This search looks for the biaxial strain in the (100) plane giving Cs2Rb2BrCl3 (P4mm) a band gap of 6.03 eV, with a tolerance of 0.01 eV. Each run is a B3LYP calculation in Quantum ESPRESSO. These runs used structures relaxed previously with PBE. For reference, the available settings are -0.8, 0, +0.8 and +1.6 %, and no others.

First run at 0 %: 6.14 eV. As the value is too high and a single run gives no direction, the next run is at -0.8 %. It comes out at 6.18 eV. On a straight line through the last two results, the target would lie at about +2.20 %. The nearest setting to hand is +1.6 %. It gives 6.03 eV. That meets the target: +1.6 %, with 6.03 eV, after three runs in all.